**Target change in volume per atom: a search among point defects in crystals that contain molybdenum**

Among 14 point defects in crystals that contain molybdenum, we look for one whose change in volume per atom lies within 0.2 % of 2.5 %. The calculations use VASP at the rev-vdW-DF2 level, one candidate at a time.

Earlier calculations give the following values of distance to the site's neighbours for the candidates.

| candidate | crystal structure | defect | mean distance to neighbours (Å) |
|---|---|---|---|
| ZrMoS4 | P-6m2 | W-doped, cell of 24 atoms | 2.45 |
| TaMoS4 | P-6m2 | As-doped, cell of 24 atoms | 2.56 |
| Mo2TeSe3 | Imm2 | 25% Bi | 2.85 |
| Mo2Te2SeS | P3m1 | Bi-doped, cell of 24 atoms | 3.11 |
| WMo3Te6Se2 | P3m1 | Br-doped, cell of 36 atoms | 2.70 |
| TaMo3Se8 | P-6m2 | 12.5% Bi | 2.99 |
| WMo3Se8 | P-6m2 | Nb-doped, cell of 36 atoms | 2.58 |
| Mo4Te3Se3S2 | P3m1 | Sb-doped, cell of 36 atoms | 2.80 |
| WMoTe2S2 | P-6m2 | 12.5% I | 2.74 |
| ReMo3S8 | Pmm2 | 12.5% As | 2.57 |
| MoTeS | P-6m2 | As-doped, cell of 24 atoms | 2.58 |
| TiMoS4 | P-6m2 | Re-doped, cell of 24 atoms | 2.41 |
| WMoSe4 | P-6m2 | V-doped, cell of 24 atoms | 2.50 |
| MoTeSe | P3m1 | 8.33% Nb | 2.60 |

Earlier results for point defects in crystals that contain molybdenum show that those with a larger distance to the site's neighbours mostly have a larger change in volume per atom, and this guides the choice of the next candidate.

For the first candidate, Sb-doped Mo4Te3Se3S2, the result is -0.5 %. The last result is short of the target, so the search moves to TaMo3Se8 with 12.5% Bi, which has a larger distance to the site's neighbours (2.99 Å). It returns 2.5 %. The result for TaMo3Se8 with 12.5% Bi, 2.5 %, lies close enough to 2.5 %, and the search ends after two runs.